Which of 17 crystals of space group P4/mmm has a transverse speed of sound of 2.09 km/s, within 0.10 km/s? We calculate the transverse speed of sound for one candidate at a time with MACE-MPA-0 in MACE.

The mean atomic mass is already known for each candidate:

| candidate | mean atomic mass (u) |
|---|---|
| YTiSO2 | 40.17 |
| Zr2CN | 52.12 |
| LuInN2 | 79.45 |
| ZrTiN2 | 41.78 |
| NbWSiC | 79.21 |
| Cd2SeS | 83.96 |
| CaRu2PbO6 | 54.54 |
| BaYAu2O5 | 77.80 |
| BaTaPO2 | 76.25 |
| Al2Co6C | 46.62 |
| Al2Pt9Ge | 156.86 |
| BaCaRu2O6 | 47.55 |
| RbYHf2O6 | 62.73 |
| Ca2TiSnO6 | 34.27 |
| HfTaNb2C4 | 74.16 |
| Ba2AlSbO6 | 51.94 |
| Al2Co9Ge | 54.75 |

Earlier results for crystals of space group P4/mmm show that those with a higher mean atomic mass mostly have a lower transverse speed of sound. This guides the choice.

1. First we calculate LuInN2. The transverse speed of sound is 3.51 km/s.
2. Above the target, so we move to a higher mean atomic mass. Al2Pt9Ge has 156.86 u and gives 2.07 km/s.

This crystal meets the target of 2.09 km/s. The search ends here.